This brief records a search for the strain along [1-100] under uniaxial stress that brings the Poisson's ratio of ScAlN2 (R3m) to 0.3421, to within 0.0008, using PBEsol as implemented in Quantum ESPRESSO 7.5. The runs were restricted to -1.6, -0.8, 0, +0.8 and +1.6 %, and no other settings can be evaluated.

The first run, at 0 %, gives 0.3476. The value exceeds the target, and one run alone does not indicate the direction of change. A second run at -1.6 % yields 0.3586. A linear estimate from the last two results places the target near +0.80 %. At +0.8 %, the closest setting available, the value is 0.3445. Because the previous step fell short, the search proceeds further, to +1.6 %. The value obtained is 0.3420. The target is thereby reached within the tolerance, which ends the search after a total of four runs.

All runs are summarised in the following table in chronological order.

| strain (%) | Poisson's ratio |
|---|---|
| 0 | 0.3476 |
| -1.6 | 0.3586 |
| 0.8 | 0.3445 |
| 1.6 | 0.3420 |